Among 15 crystals of three elements, one is sought whose band gap lies within 0.1 eV of 3.0 eV. Candidates are calculated one after the other, using LDA in GPAW. Structures were relaxed beforehand with PBE.

For all candidates, the mean atomic mass is known in advance. It is listed here.

```
candidate     structure  mean atomic mass (u)
Ta2As3P            C2/m                 102.9
GeBi2Te4          I-4m2                 143.0
Zn3Te2S           I-4m2                  80.6
Li2FeTe2          P-4m2                  65.0
Li6AlPb5           P3m1                  92.1
MgCr4Te8           R-3m                  96.4
Cs2CdCl4         I4/mmm                  74.3
NaBiS2             Cmmm                  74.0
Al5InP6              Cm                  36.3
Ge2SnS3              Cm                  60.0
ZrCoBi     half-Heusler                 119.7
GaHO2              Pnnm                  25.7
LaMn2Ge2         I4/mmm                  78.8
TaNb2P3           P-6m2                  76.6
NaBiO2             C2/c                  66.0
```

Within crystals of three elements, the band gap is mostly smaller where the mean atomic mass is higher. Earlier results show this trend. It guides which candidate comes next. Cs2CdCl4 is calculated first. It gives 2.8 eV. Too low. Li2FeTe2 is chosen next for its lower mean atomic mass of 65.0 u. The result is 0.0 eV. The result for Li2FeTe2 moved away from the target, against the rule of thumb. The mean atomic mass is not all that counts. To raise the result, a candidate with a lower mean atomic mass is needed. GaHO2, at 25.7 u, gives 3.0 eV. This crystal is the match. The search took three runs.